Tuning the volume per atom of BiSb7Te12 (R3m) by biaxial strain in the (0001) plane

For BiSb7Te12 (R3m), the biaxial strain in the (0001) plane that gives a volume per atom of 33.325 Å³, within 0.040 Å³, is sought with PBE+D3 calculations in CP2K 2026.2. The search is limited to runs at -1, 0, +1 and +2 %.

Starting at -1 % gives 32.815 Å³.

Because stretching a crystal usually gives it more volume, a value that is too low points to +1 %. That setting gives 33.315 Å³.

That meets the target of 33.325 Å³ within tolerance. The search stops here, after two runs.